The question here is at which biaxial strain in the (0001) plane the density of Si2GeSn (P3m1) reaches 4.190 g/cm³, within 0.010 g/cm³. I answered it with PBE calculations in GPAW 26.7.0. Only a fixed set of settings could be run, namely -2, -1, 0, +1 and +2 %.

At 0 %, the first calculation yielded 4.119 g/cm³. The last result was too low, and because stretching a crystal usually lowers its density, the following run used −2 %. It returned 4.258 g/cm³.

A straight line through the last two runs reaches the target at about −1.0 %. The nearest available setting is −1 %, and it gave 4.188 g/cm³. Since this value lies within the tolerance, no further runs were needed, and the search took three runs in total.